Screening crystals that contain nitrogen for a target cohesive energy

Problem: find a crystal among 9 crystals that contain nitrogen with a cohesive energy of 4.316 eV/atom, within 0.040 eV/atom. Method: calculate the cohesive energy with RPA@HF in VASP 6.6.1, candidate by candidate. The crystal structures were relaxed beforehand with r2SCAN.

Below, each candidate is listed with its mean atomic mass, which is known beforehand.

| candidate | structure | mean atomic mass (u) |
|---|---|---|
| Sr2SiGeN4 | I-4 | 41.50 |
| Si3CN4 | Pm | 19.04 |
| GaAlN2 | P3m1 | 31.18 |
| InAlN2 | P-4m2 | 42.45 |
| MgCN2 | R-3m | 16.08 |
| CuPN2 | I-42d | 30.63 |
| Ba2SiGeN4 | I-4 | 53.93 |
| CdCN2 | R-3m | 38.11 |
| AgPN2 | I-42d | 41.71 |

Among crystals that contain nitrogen, a higher mean atomic mass mostly goes with a lower cohesive energy, according to earlier results. We use this to choose the next candidate.

For the first candidate, Sr2SiGeN4, the calculation gives 4.504 eV/atom.

This is too high, so the next candidate should have a higher mean atomic mass: InAlN2, with 42.45 u. It gives 4.296 eV/atom.

This is the crystal we were looking for, so the search ends here.